The aim of this search is to find the biaxial strain in the (001) plane at which the mean nearest-neighbour distance of ZnSe (zinc blende) reaches 2.459 Å, within 0.001 Å. The question is answered with Stillinger-Weber calculations in LAMMPS. For this question, the available settings are -1, -0.5, 0, +0.5 and +1 %. Runs at any setting in between cannot be made.

Starting at 0 %, the calculation returns 2.455 Å. Stretching a crystal usually moves its atoms apart, as is known from physics. With the current value too low, this fixes the side on which the next setting lies, and +0.5 % was therefore run. Its result was 2.459 Å. With this result the target of 2.459 Å is met within the tolerance, and the search ends.